### Matching a target elastic constant C11 within crystals of space group P4mm that contain oxygen

Which of these 16 crystals of space group P4mm that contain oxygen has an elastic constant C11 of 122.6 GPa, within 7.0 GPa? I answered this with MACE-MPA-0 calculations in MACE 0.3.16, one candidate after another.

I list the formation energy of each candidate here, as known from earlier calculations.

```
candidate     formation energy (eV/atom)
LaCu2BiSe2O2                      -1.386
Mg2ZnHgO4                         -1.747
LaScCu2Te2O2                      -1.826
Th2PIO2                           -2.588
BaCaNb2O6                         -2.868
Ba2TiPbO6                         -2.526
LaInCu2Te2O2                      -1.278
Th2SbIO2                          -2.545
TiNbPb2O6                         -2.269
NaNb2BiO6                         -2.182
Na2TaNbO6                         -2.682
Sr2ZrHfO6                         -3.437
CuBiO2                            -0.879
HfTi2Pb3O9                        -2.543
LiTiO3                            -2.404
Mg2ZnCuO4                         -1.903
```

I rely on a trend seen in earlier results for crystals of space group P4mm that contain oxygen: those with a higher formation energy mostly have a lower elastic constant C11.

My first calculation is for LaInCu2Te2O2. The result is 105.7 GPa. The result is too low. Next is LaCu2BiSe2O2, whose formation energy is lower at -1.386 eV/atom, and it gives 128.4 GPa. That matches the target of 122.6 GPa, so the search ends here after two runs.